The aim is to identify the pressure for which AlBPN (P-6m2) exhibits a band gap of 1.17 eV within 0.01 eV. The calculations employ HSE06@PBE as implemented in GPAW 26.7.0. The crystal structures were relaxed beforehand with PBE+D3(BJ). The set of settings at which runs were possible comprises 0, 1, 2 and 4 GPa and no others.

We begin at 2 GPa, which gives 1.21 eV. This value is too high, and since a single run does not indicate the direction of change, a second run is made at 1 GPa. It gives 1.24 eV.

From a linear estimate through the last two points, the target is expected near 3.3 GPa. We therefore run at 4 GPa, the closest available setting, and obtain 1.17 eV. This falls within the tolerance, and the search is accordingly concluded.